### Searching crystals that contain tungsten for a given mean nearest-neighbour distance

Target: a mean nearest-neighbour distance of 2.7964 Å, give or take 0.0400 Å. Candidates: 13 crystals that contain tungsten. Method: PET-OMat-S in UPET, one crystal per run. The table lists the known mean atomic mass of each candidate.

```json
[
  {"candidate": "CrW2MoO12 (I4/mmm)", "mean atomic mass (u)": 44},
  {"candidate": "IrRuWMo (Pmmm)", "mean atomic mass (u)": 143},
  {"candidate": "Ta2CrW3C6 (Cm)", "mean atomic mass (u)": 86},
  {"candidate": "InW (CsCl type)", "mean atomic mass (u)": 149},
  {"candidate": "VWN2 (Imm2)", "mean atomic mass (u)": 66},
  {"candidate": "NbW2SiGe5 (Cm)", "mean atomic mass (u)": 95},
  {"candidate": "HfW2Mo3N6 (P-3m1)", "mean atomic mass (u)": 77},
  {"candidate": "RuWO5 (Pmma)", "mean atomic mass (u)": 52},
  {"candidate": "NbW (Cmm2)", "mean atomic mass (u)": 138},
  {"candidate": "Ta2W3MoN6 (P3m1)", "mean atomic mass (u)": 91},
  {"candidate": "TaW2C2 (P6_3/mmc)", "mean atomic mass (u)": 115},
  {"candidate": "WMoSO9 (P2/m)", "mean atomic mass (u)": 38},
  {"candidate": "TiWC2 (P3m1)", "mean atomic mass (u)": 64}
]
```

The choice is guided by earlier results for crystals that contain tungsten, in which a higher mean atomic mass mostly meant a larger mean nearest-neighbour distance.

Starting with HfW2Mo3N6, we get a mean nearest-neighbour distance of 2.1773 Å. The result is below the target, so we move to a higher mean atomic mass. NbW has 138 u and gives 2.7822 Å. That matches the target of 2.7964 Å, so this crystal is the one, found after two runs.